This entry looks for a band gap of 1.22 eV, to within 0.05 eV, among 9 crystals that contain arsenic, calculating one candidate at a time with PBE+D3 in CP2K 2026.2. The table below collects the volume per atom of each candidate, known from previous calculations.

| candidate | structure | volume per atom (Å³) |
|---|---|---|
| Al4SbAs2P | Cm | 23.92 |
| Al3Ga3Sb4As2 | Pc | 27.69 |
| Ba3Zn3As2TeO14 | P321 | 15.79 |
| Ga2InAs2P | P3m1 | 24.34 |
| LiAgSnAs2 | P-4m2 | 22.96 |
| AlBSbAs | R3m | 20.98 |
| AlGa2SbAs2 | Cm | 25.36 |
| Al3InSb2As2 | Pmm2 | 27.79 |
| In4B4Bi5As3 | Pmm2 | 25.84 |

Guiding the choice: in earlier results for crystals that contain arsenic, those with a larger volume per atom mostly had a smaller band gap.

1. The search starts with Al3Ga3Sb4As2, whose band gap comes out at 0.00 eV.
2. Below target, so the next pick is AlBSbAs, whose volume per atom, 20.98 Å³, is smaller. Result: 0.80 eV.
3. With the value too low, Ba3Zn3As2TeO14 comes next for its smaller volume per atom of 15.79 Å³, and it gives 2.06 eV.

The search ends here with no match after three runs. Going by the results so far and the rule that guided the search, the wanted crystal should have a volume per atom between 15.79 Å³ and 20.98 Å³, but none of the untried candidates falls in that range. The closest result was for AlBSbAs, at 0.80 eV.